For Li2NbBiO6 (R-3), we search for the biaxial strain in the (0001) plane that gives a density of 5.877 g/cm³ within 0.007 g/cm³, calculating each setting with PBE in VASP. Keep in mind that calculations are available only at -1, -0.5, 0, +0.5 and +1 %, so the answer has to be one of these settings.

Starting at 0 %, we find 5.905 g/cm³. So far the result is too high. Recall that stretching a crystal usually lowers its density. Following that, we try +0.5 % next and obtain 5.872 g/cm³. The result lies within the tolerance, and we are done. The exact target of 5.877 g/cm³ would lie at about +0.424 %, according to an interpolation between the runs.